The question here is what biaxial strain in the (11-20) plane brings the mean nearest-neighbour distance of Al2GaIn2As5 (R3m) to 2.473 Å, to within 0.002 Å. Calculations with PBEsol in VASP answer it. Calculations were possible at -3, -2, -1 and 0 %, and at no other settings.

Run 1 at 0 % comes out at 2.487 Å. Stretching a crystal usually moves its atoms apart. Given that the value is too high, -2 % is the sensible next setting, and it gives 2.458 Å. A straight line through the last two runs reaches the target at about -1.0 %. The nearest available setting is -1 %, which gives 2.472 Å. That meets the target of 2.473 Å within the tolerance. The search is finished.